**A search among crystals of space group R3c that contain oxygen for a wanted value of linear thermal expansion coefficient at 300 K**

The aim was to find, among 8 crystals of space group R3c that contain oxygen, a crystal whose linear thermal expansion coefficient at 300 K is 11 ×10⁻⁶/K to within 1 ×10⁻⁶/K. Each candidate was calculated separately using PBEsol in VASP 6.6.1. The table below gives the bulk modulus of the candidates, taken from earlier calculations.

```
candidate  bulk modulus (GPa)
ScAlO3                    190
AlInO3                    181
LiOsO3                    172
AlBiO3                    141
LiNbO3                    116
NaNbO3                    118
LiTaO3                    132
AlGaO3                    230
```

For crystals of space group R3c that contain oxygen, previous results indicate that the bulk modulus and the linear thermal expansion coefficient at 300 K tend to move in opposite directions: where the bulk modulus is higher, the linear thermal expansion coefficient at 300 K is mostly smaller. This informs the order of candidates.

For the first candidate, ScAlO3, the linear thermal expansion coefficient at 300 K comes out as 6 ×10⁻⁶/K.

Too low, so LiNbO3 was next, as its bulk modulus of 116 GPa is lower. The result was 12 ×10⁻⁶/K.

This is the crystal in question, and the search ends after two runs.